To find which of 15 crystals that contain nickel reaches a mean nearest-neighbour distance of 2.6753 Å within 0.0200 Å, the candidates are calculated in turn with optB88-vdW in SIESTA 5.4.2.

The candidates are listed below together with their mean atomic mass, which does not need to be calculated.

| candidate | mean atomic mass (u) |
|---|---|
| Ni4Si3Ge (P2_1) | 49.0 |
| LuNi2P2C (I4/mmm) | 61.1 |
| NiSn (CsCl type) | 88.7 |
| Ni2SBr2O (Pmm2) | 54.2 |
| Zr2Ni (I4/mcm) | 80.4 |
| Ni3Sn2Bi2 (C2/m) | 118.8 |
| ZnNi (CsCl type) | 62.0 |
| VCrNi8 (P4/m) | 57.2 |
| Ni2GeP (P-6m2) | 55.2 |
| V6CoNi (Pm-3) | 52.9 |
| Fe3Co3Ni2 (Pmmm) | 57.7 |
| NiPtGe2 (Pmn2_1) | 99.8 |
| RbNiCl3 (P6_3/mmc) | 50.1 |
| Ni3Sn2Sb2 (C2/m) | 93.9 |
| CoNiRu2 (Cm) | 79.9 |

For crystals that contain nickel, earlier results indicate that the mean nearest-neighbour distance is mostly larger where the mean atomic mass is higher. The search uses this to decide which candidate to try.

Starting with NiPtGe2, the calculated mean nearest-neighbour distance is 2.4598 Å.

The last result falls short of the target, so Ni3Sn2Bi2 is calculated next, with a higher mean atomic mass of 118.8 u. It gives 2.6842 Å.

The search is complete after two runs, because this crystal matches the target within the tolerance.